At which share of Si replaced by Bi does the lattice parameter c of Co3RuSi4 (R3) come to 7.8452 Å, within 0.0200 Å? We answer this with PET-OMat-S calculations in UPET. The search is limited to the settings 0, 6.25, 12.5 and 25 %.

The first run is at 6.25 %. It gives 7.9296 Å. This is too high. One run does not show which way to go. A second run at 25 % gives 8.2824 Å. Draw a straight line through the last two points. It meets the target near 1.8 %. At 0 %, the closest setting, we get 7.8449 Å. This is within the tolerance. The search ends.